The search varies the strain along [001] under uniaxial stress until the volume per atom of SiGe2Sn (I-42d) matches 25.92 Å³ within 0.02 Å³, using PBE in CP2K. Runs are possible at -1, 0, +1 and +2 % only.

The first run, at 0 %, gives 25.81 Å³. So far the result is too low, and stretching a crystal usually gives it more volume. The next run therefore uses +1 % and yields 25.93 Å³. This result is close enough to 25.92 Å³, and the search ends after two runs. Between the runs, interpolation gives about +0.92 % for exactly 25.92 Å³.